Task: among 12 crystals that contain phosphorus, find one with a mean nearest-neighbour distance of 2.63 Å ± 0.02 Å. Each candidate is calculated separately with r2SCAN in the unnamed plane-wave code.

The candidates and their known mean atomic mass:

| candidate | structure | mean atomic mass (u) |
|---|---|---|
| Sc2P3H3O9 | P6_3/m | 19 |
| InP | I-4m2 | 73 |
| Ge3Sn3P5N3 | P-6 | 55 |
| LaIrP | I4_1md | 121 |
| AlIn5As2P4 | P3m1 | 73 |
| MgSiAsP | I2_12_12_1 | 40 |
| Al3Ga2In3As2P6 | P1 | 56 |
| Al2SbP | P3m1 | 52 |
| In5AsP4 | R3m | 77 |
| In5AsP2N2 | Cm | 74 |
| Al2GaSb2P | Cm | 66 |
| VP | NiAs type | 41 |

Earlier results for crystals that contain phosphorus show that those with a higher mean atomic mass mostly have a larger mean nearest-neighbour distance. This guides the choice of candidates.

1. Starting with In5AsP4, the mean nearest-neighbour distance comes out at 2.56 Å.
2. The value falls short of the target, so the next candidate has a higher mean atomic mass. LaIrP, at 121 u, gives 2.63 Å.

The crystal fits the target 2.63 Å. The search is finished.